Goal: find among 12 crystals that contain gallium a crystal whose maximum zone-centre phonon frequency without LO shift is 761.65 cm⁻¹, within 20.00 cm⁻¹. Each candidate was calculated separately with PET-MAD-S 1.6 in UPET. The mean atomic mass was already known for every candidate and is listed below.

```
candidate     structure  mean atomic mass (u)
MgGaIn            I-4m2                 69.62
GaCuO2         P6_3/mmc                 41.32
Ga3SbAsP           P3m1                 72.80
Ga5SbAs3P            Cm                 72.61
GaCuAsBr     I2_12_12_1                 72.02
GaIn2AuP4          Pmm2                 77.53
AlGaIn4Sb6         P3m1                107.21
Al5GaAs3P3           Cm                 43.53
GaHgO2         P6_3/mmc                 75.58
GaIn4Bi5            R3m                157.39
Ga2In4As3P3          Cm                 76.37
Y3Sc2GaN6            Cm                 42.53
```

For crystals that contain gallium, earlier results indicated that the maximum zone-centre phonon frequency without LO shift is mostly lower where the mean atomic mass is higher. The choice was guided by this. The first candidate was GaIn2AuP4, and its maximum zone-centre phonon frequency without LO shift came out as 339.33 cm⁻¹. Too low. The next candidate, GaCuO2, had a lower mean atomic mass of 41.32 u and came out at 757.30 cm⁻¹. This crystal met 761.65 cm⁻¹, which ended the search after two runs.